We look for the pressure that brings the lattice parameter a of LaYGa4Pt4 (P4mm) to 4.11 Å, allowing a tolerance of 0.01 Å. The calculations use PBEsol in the unnamed plane-wave code. Calculations are available only at 0, 4, 8, 12 and 16 GPa, so the answer has to be one of these settings.

The first run, at 0 GPa, gives 4.16 Å.

At present the result is too high. We know that pressure usually shortens the lattice parameters, and this points towards 8 GPa. That setting gives 4.08 Å.

Drawing a straight line through the last two results, we expect the target near 5.0 GPa. We therefore run at 4 GPa, the closest available setting, and obtain 4.11 Å.

The result is therefore acceptable and no further runs are needed.

The runs described above are listed below in the order in which they were carried out.

| pressure (GPa) | a (Å) |
|---|---|
| 0 | 4.16 |
| 8 | 4.08 |
| 4 | 4.11 |